To see where the mean nearest-neighbour distance of ZnS (P6_3mc) comes to 2.3511 Å within 0.0010 Å, I varied the biaxial strain in the (10-10) plane and calculated each case with HSE06 in VASP. Any run I do has to be at one of -2, -1, 0, +1 and +2 %, as no other settings are possible.

I began with 0 %, which gave 2.3472 Å. The last result was too low, and since stretching a crystal usually moves its atoms apart, +1 % was the sensible next setting. That run gave 2.3511 Å. Close enough to the target, so I stopped here.